**Setting the biaxial strain in the (10-10) plane to reach a wanted minimum direct gap for ScAlIn2O6 (R3)**

Here is a search problem. For ScAlIn2O6 (R3), at which biaxial strain in the (10-10) plane does the minimum direct gap come to 2.54 eV within 0.01 eV? The runs use PBEsol in CP2K 2026.2. The atomic positions and cell shapes were taken from a relaxation with r2SCAN. Keep in mind that results can be obtained for -1.2, 0, +1.2 and +2.4 % only, so those are the settings we can check.

Run one is at 0 % and yields 2.49 eV. We are below the target and need a second point to find the direction. At +1.2 %, the result is 2.41 eV.

From the last two results, a straight line suggests about -0.7 %. So we try -1.2 %, the nearest available setting. The result is 2.53 eV. That is close enough to the target of 2.54 eV, and we can stop.